I looked for a crystal with a formation energy of -0.9965 eV/atom, within 0.0900 eV/atom, among 12 crystals that contain niobium, working through them one at a time with PBEsol in the unnamed plane-wave code. I started from the known mean atomic mass of each candidate, listed in the table below.

```json
[
  {"candidate": "NbAl6W (Cmmm)", "mean atomic mass (u)": 55},
  {"candidate": "NbAsO4 (Pnna)", "mean atomic mass (u)": 39},
  {"candidate": "NbWO5 (Amm2)", "mean atomic mass (u)": 51},
  {"candidate": "HfNbC2 (P4/mmm)", "mean atomic mass (u)": 74},
  {"candidate": "NbCrN2 (Imma)", "mean atomic mass (u)": 43},
  {"candidate": "Ta2Nb2CN (P3m1)", "mean atomic mass (u)": 96},
  {"candidate": "Na2Nb4O11 (C2/m)", "mean atomic mass (u)": 35},
  {"candidate": "Nb4CN3 (P4/mmm)", "mean atomic mass (u)": 53},
  {"candidate": "Nb2Co3Mo (R-3m)", "mean atomic mass (u)": 76},
  {"candidate": "Nb2SiC (R-3m)", "mean atomic mass (u)": 56},
  {"candidate": "HfNbVWO8 (Pmmm)", "mean atomic mass (u)": 53},
  {"candidate": "NbWSi4 (Cmmm)", "mean atomic mass (u)": 65}
]
```

Earlier results for crystals that contain niobium show that those with a higher mean atomic mass mostly have a higher formation energy, and I used this to guide the choice. The first candidate was NbAsO4, with a formation energy of -2.0601 eV/atom. Being too low, the result pointed to a crystal with a higher mean atomic mass. That was NbAl6W, at 55 u, with a result of -0.2654 eV/atom. The last two results, joined by a straight line, point to a mean atomic mass of about 48 u. Among the remaining crystals NbWO5 is closest, with 51 u, and it gave -2.3834 eV/atom. That is too low, so next I took a crystal with a higher mean atomic mass: Nb4CN3, whose mean atomic mass is 53 u. It gave -1.0395 eV/atom. This is therefore the crystal the search was meant to find, reached after four runs.